This search goes through 11 crystals that contain selenium to find an electronic permittivity of 5.39, within 0.09. One candidate is calculated at a time, using r2SCAN in the unnamed code. The band gap of each candidate is known from earlier calculations:

| candidate | structure | band gap (eV) |
|---|---|---|
| MgGa2Se4 | I-4 | 2.481 |
| Zn8Se3S5 | P3m1 | 2.037 |
| MgZnTeSe | Cc | 2.372 |
| In2Se2S | P1 | 1.680 |
| In2SeS2 | Cc | 1.935 |
| Zn3Be2SeS4 | R3m | 2.689 |
| Na3SbSe4 | I-43m | 1.439 |
| GaCuSiSe4 | I-4 | 1.881 |
| Mg2Cd2Te3Se | C2 | 1.969 |
| Li2YSbSe4 | P2/m | 1.371 |
| NaYSeS | Cm | 2.466 |

In crystals that contain selenium, as earlier results show, the electronic permittivity mostly falls as the band gap rises: a larger band gap goes with a lower electronic permittivity. This guides the search.

Li2YSbSe4 is calculated first. The result is 8.55.

Too high. The search moves to a larger band gap and takes Zn3Be2SeS4 (2.689 eV). Its result is 5.42.

The result meets the target value 5.39. This crystal is the one sought, found after two runs.